**Formation energy screening of crystals that contain selenium against a target value**

Which of 8 crystals that contain selenium has a formation energy of -1.1729 eV/atom, within 0.0200 eV/atom? To answer this, candidates are calculated one after another using r2SCAN in GPAW. The search is guided by the mean atomic mass, which is already known for all candidates:

```
candidate  structure  mean atomic mass (u)
Cs2Pd3Se4       Fmmm                 100.1
ZnIn2Se4        Aem2                  87.3
MgCdSe2         P3m1                  73.7
Mg4Se3S         P3m1                  45.8
TiSeS             C2                  53.0
ZnHgSeS         P3m1                  94.3
Zn5Te4Se          Cm                  91.6
Co4Se5S3          R3                  60.6
```

The choice is guided by earlier results for crystals that contain selenium, in which a higher mean atomic mass usually accompanies a higher formation energy.

A first calculation, for ZnHgSeS, returns -0.5643 eV/atom. With the value above the target, a candidate with a lower mean atomic mass is needed, and Co4Se5S3 (60.6 u) gives -0.2930 eV/atom. With Co4Se5S3 the value drifted away from the target instead of approaching it. This indicates that the mean atomic mass is not the whole story, and the search continues. Since the result is above the target, Mg4Se3S is chosen next for its lower mean atomic mass of 45.8 u. Its result is -1.5186 eV/atom. Linear estimate from the last two results: mean atomic mass about 50.0 u. Closest remaining candidate: TiSeS, at 53.0 u. Result: -1.1598 eV/atom. The result is within tolerance of the target, which identifies this as the crystal sought.